Looking for a crystal with a chosen maximum zone-centre phonon frequency without LO shift among crystals that contain barium

The question here was which of the 12 crystals that contain barium reaches a maximum zone-centre phonon frequency without LO shift of 699.39 cm⁻¹ to within 20.00 cm⁻¹. I used PET-OMat-S in UPET 0.3.1 and calculated the candidates one after the other. For each candidate, the mean nearest-neighbour distance is known from earlier calculations, as shown in the following table.

| candidate | mean nearest-neighbour distance (Å) |
|---|---|
| BaCaSn2O6 (P4/mmm) | 2.23 |
| BaLaNi2S6 (Fm-3m) | 2.49 |
| BaGa4Au3 (P4/mmm) | 2.77 |
| BaGa2SnO6 (R32) | 2.04 |
| BaSrMn2O6 (Fm-3m) | 2.14 |
| Ba3Sr3V2N6 (P-6) | 2.20 |
| BaHfNiO4 (I4mm) | 2.10 |
| BaNiTeS (Pmm2) | 2.65 |
| BaHfSb2 (I4/mmm) | 3.16 |
| BaNiCu2 (R3m) | 2.60 |
| Ba2ZrPbO6 (P4/mmm) | 2.30 |
| Ba2CrCuF8 (Fmmm) | 2.08 |

Since earlier results for crystals that contain barium show that a larger mean nearest-neighbour distance mostly means a lower maximum zone-centre phonon frequency without LO shift, I used the mean nearest-neighbour distance to decide where to look next.

1. I started with Ba3Sr3V2N6, which gave 743.75 cm⁻¹.
2. To bring the result down, I went to Ba2ZrPbO6, which has a larger mean nearest-neighbour distance (2.30 Å). Its result was 685.38 cm⁻¹.

This crystal is the one I was looking for, so the search ended there.